For Cd4HgS5 (Imm2), we look for the biaxial strain in the (001) plane at which the mean nearest-neighbour distance comes to 2.537 Å, allowing 0.001 Å either way. We use PBEsol in the unnamed code for each calculation. Only the settings 0, +1, +2 and +3 % can be used for the runs, so we have to pick from this list.

At 0 %, the first calculation gives 2.524 Å. So far the value is too low. Here some physics helps: stretching a crystal usually moves its atoms apart. Following that, we try +1 % and get 2.528 Å. Following a straight line through the last two runs, the target should be at about +3.2 %. So we try +3 %, the nearest available setting, and get 2.537 Å. This result is within the tolerance, and we are done after three runs.